# Finding a crystal with a set density of states near the Fermi level among crystals of two elements

Which of these 11 crystals of two elements has a density of states near the Fermi level of 1.1 states/eV per atom, to within 0.1 states/eV per atom? We work through them one at a time with AM05 in Quantum ESPRESSO. We did not relax the structures again here. They come from an earlier relaxation with r2SCAN. The candidates and their known mean atomic mass are listed in the table below.

| candidate | structure | mean atomic mass (u) |
|---|---|---|
| BaSi2 | CdI2 type | 64 |
| VAu | P4/nmm | 124 |
| ZrSi | Cmmm | 60 |
| AuSn | P2_1/m | 158 |
| YTe | rock salt | 108 |
| PdGe | NiAs type | 90 |
| TaAg3 | Cu3Au type | 126 |
| Ta2Rh | I4/mcm | 155 |
| YO | rock salt | 52 |
| PtGe2 | Pnnm | 113 |
| TaAu | P4/nmm | 189 |

A useful guide for crystals of two elements: in earlier results, a higher mean atomic mass mostly came with a higher density of states near the Fermi level. We choose candidates with this in mind.

For AuSn, the first candidate, the density of states near the Fermi level is 0.4 states/eV per atom. Too low. The next candidate is TaAu, with a higher mean atomic mass of 189 u, and it gives 1.0 states/eV per atom. The result lies within the tolerance, so this crystal is the one we wanted.